**Share of Hf replaced by Sn as a control on the lattice parameter c of ZrHfS4 (P2/m)**

The question here concerns ZrHfS4 (P2/m): for what share of Hf replaced by Sn is its lattice parameter c equal to 6.3471 Å, within 0.0070 Å? I address it with PBE+D3(BJ), as implemented in VASP. Calculations are available only at the following settings: 0, 25, 50, 75 and 100 %.

I started the search at 50 %, where the value comes out as 6.2972 Å. That is too low, but from one point alone I cannot tell which direction raises it. I therefore tried 25 % and obtained 6.2844 Å. The direction was wrong. On the other side, at 75 %, I find 6.3509 Å. With this result inside the tolerance, no further runs are needed. The search took three runs.